### Screening crystals that contain magnesium by elastic constant C13

Goal: find which of 13 crystals that contain magnesium has an elastic constant C13 of 33.96 GPa, within 3.00 GPa. We calculate the elastic constant C13 one candidate at a time with PBEsol in Quantum ESPRESSO. Below is the formation energy per candidate, as found in earlier calculations.

| candidate | structure | formation energy (eV/atom) |
|---|---|---|
| MgZn3TeS3 | P3m1 | -0.809 |
| MgSiSbN | P3m1 | -0.370 |
| MgZn5O6 | P31m | -1.675 |
| CaMg2Sb2 | P-3m1 | -0.731 |
| MgZnO2 | P3m1 | -2.074 |
| MgCdSe2 | I-42d | -0.882 |
| MgCdTe2 | I-42d | -0.592 |
| MgAl2GeN4 | I-4 | -1.064 |
| MgCdSe2 | R3m | -0.881 |
| MgZnHgS3 | P3m1 | -0.779 |
| Mg3Te2S | P3m1 | -0.967 |
| Mg3BN3 | P4/mmm | -0.899 |
| MgCdC2O6 | R-3 | -1.779 |

Earlier results for crystals that contain magnesium show that those with a higher formation energy mostly have a lower elastic constant C13, which helps pick the next candidate.

The first run is MgAl2GeN4, giving 143.37 GPa. Too high, so we chose MgSiSbN, with a higher formation energy of -0.370 eV/atom. It gives 23.56 GPa. Linear estimate: a formation energy of about -0.430 eV/atom. The nearest remaining candidate is MgCdTe2 at -0.592 eV/atom, which gives 33.65 GPa. This one fits 33.96 GPa within the tolerance, so the search ends here after three runs.